# Choice of biaxial strain in its plane for a target band gap in Sn2SO (single layer)

For Sn2SO (single layer) I look for the biaxial strain in its plane that brings the band gap to 1.701 eV within 0.020 eV. The runs are PBE calculations done in FLEUR. The structures used here had been relaxed beforehand with PBEsol, not with the method of the calculations themselves. Only the settings -2, -1, 0, +1 and +2 % are open to calculation.

A first calculation at -1 % yields 1.432 eV. That is too low, and one run does not show which way to go, so I make a second run at +1 %. It gives 1.603 eV. The linear estimate through the last two points is +2.1 %. Taking the nearest available setting, +2 %, I obtain 1.696 eV. The result falls inside the tolerance, and I stop the search at this point.